Our question: at what pressure does the band gap of Mg2Cd4Te3Se3 (P3m1) reach 1.432 eV, within 0.008 eV? We answer it with GLLB-SC calculations in GPAW. Keep in mind where the structures come from. They were relaxed earlier with PBEsol. We can only run the calculation at a fixed set of settings. These are 0, 1.5, 3 and 6 GPa.

Run one, at 0 GPa, gives 1.375 eV. The first run sat at the edge of the available settings. Its result was too low, so every remaining candidate lies on one side. We try 3 GPa and get 1.472 eV. Draw a straight line through the last two runs. It reaches the target at about 1.8 GPa. The nearest available setting is 1.5 GPa. It gives 1.429 eV. This is close enough to the target of 1.432 eV. We stop here.

Here is the full list of runs. The order is the order of calculation.

| pressure (GPa) | band gap (eV) |
|---|---|
| 0 | 1.375 |
| 3 | 1.472 |
| 1.5 | 1.429 |